I wanted to find the strain along [010] under uniaxial stress at which W2Te3Se (Pm) has a density of 9.26 g/cm³ (tolerance 0.01 g/cm³), so I ran VASP 6.6.1 with r2SCAN+D3(BJ) at several settings. Any run I do has to be at one of -1.5, 0, +1.5 and +3 %, as no other settings are possible.

My first run, at 0 %, gave 9.21 g/cm³.

The last result was too low, and since stretching a crystal usually lowers its density, −1.5 % was the sensible next setting. That run gave 9.26 g/cm³.

This meets the target of 9.26 g/cm³ within the tolerance, and I ended the search after two runs.